## Screening crystals that contain sulfur for a target band gap

Which of 9 crystals that contain sulfur reaches a band gap of 0.809 eV, within 0.060 eV? To answer this, the band gap is computed with TASK in GPAW for one candidate at a time. The structures used here were relaxed beforehand with r2SCAN+D3(BJ), a separate method from the one used for the properties.

The following table lists the known mean atomic mass of each candidate.

```
candidate   structure  mean atomic mass (u)
SnS2        CdI2 type                    61
ZrHf2Se3S3       P3m1                    87
ZrSeS          P6_3mc                    67
WMo3Se2S6          Cm                    68
WSeS             P3m1                    98
GaS               R3m                    51
HgS            P3_221                   116
Zr2HfS6         P-31m                    61
GeS2         P4_2/nmc                    46
```

For crystals that contain sulfur, a higher mean atomic mass has mostly been found together with a smaller band gap in earlier results. The search uses this to decide which candidate to calculate next.

The search starts with Zr2HfS6, and the calculation gives 1.680 eV.

Since the result lies above the target, a crystal with a higher mean atomic mass is taken next: ZrHf2Se3S3, at 87 u, which gives 0.912 eV.

The linear estimate from the last two results is a mean atomic mass of about 90 u. Among those left, WSeS (P3m1) lies closest (98 u) and gives 0.415 eV.

The search ends here without a match. Taken together, the results so far and the rule that guided the search place the wanted crystal at a mean atomic mass between 87 u and 98 u, yet none of the untried candidates falls in that range. The closest result came from ZrHf2Se3S3, at 0.912 eV.